# Finding the share of Cl replaced by Br that gives Mg2PCl (P-6m2) the mean nearest-neighbour distance we want

At what share of Cl replaced by Br does the mean nearest-neighbour distance of Mg2PCl (P-6m2) reach 2.581 Å, to within 0.001 Å? In this example we answer that question with PBEsol calculations in VASP. You cannot pick any setting you like, though. A run can be carried out at 0, 33.3, 66.7 and 100 % only.

The first run, at 33.3 %, gives 2.585 Å.

That is too high, and a single run cannot tell us which way to go, so we make a second run at 100 %. It gives 2.647 Å.

That step took us away from the target, so the next run is at 0 %, on the other side. This gives 2.582 Å.

This lies within the tolerance, so the search is finished after three runs.